## TiTaAl8Co2 (Imm2): the biaxial strain in the (001) plane for a given maximum atomic spin moment

The question is which biaxial strain in the (001) plane brings the maximum atomic spin moment of TiTaAl8Co2 (Imm2) to 0.199 μB within 0.006 μB. It is answered by runs with PBEsol in VASP 6.6.1. The available settings are limited to 0, +1, +2 and +3 %.

The search begins at 0 %, which gives 0.235 μB. The first run used a setting at one end of the range. Its value was too high. Only settings on one side remain. The next run uses +1 %. It gives 0.196 μB. The result is close enough to the target. No further runs are needed.